Tuning the mean nearest-neighbour distance of ZrO2 (P4_2/nmc) by strain along [001] under uniaxial stress

The aim is to find the strain along [001] under uniaxial stress at which the mean nearest-neighbour distance of ZrO2 (P4_2/nmc) reaches 2.090 Å, within 0.001 Å. This is determined with PBEsol calculations in VASP. Runs are available at -3, -1.5, 0, +1.5 and +3 % and at no intermediate or further settings.

The run at 0 % is the first and gives 2.077 Å. This is too low. Since one run does not show which direction to go, a second run is made at +3 %. It gives 2.065 Å. A linear estimate from the last two results gives about -3.2 %. The closest setting that can be used is -3 %, and it gives 2.090 Å. This is sufficiently close to the target of 2.090 Å, so the search ends after three runs.